For BeO (P4_2/mnm), the question is at which biaxial strain in the (001) plane the minimum direct gap reaches 9.89 eV, within 0.01 eV. Calculations with G0W0@PBEsol in VASP answer it one run at a time. The crystal structures used here had been relaxed beforehand with a different method, PBEsol. Only the following settings can be computed: -1, -0.5, 0, +0.5 and +1 %.

A first calculation at -1 % yields 10.11 eV. The first run already used a setting at one end of the available range, and its result came out too high. That leaves only settings on one side to try, so the next run uses 0 %. It gives 9.99 eV.

If the result changed in a straight line, the target would lie at about +0.83 %. The run at +1 %, the nearest available setting, gives 9.81 eV. Following a straight line through the latest two runs leads to roughly +0.56 %. At +0.5 %, the closest setting, the value is 9.88 eV. The value now falls within the accepted range around the target, so the search is complete after four runs.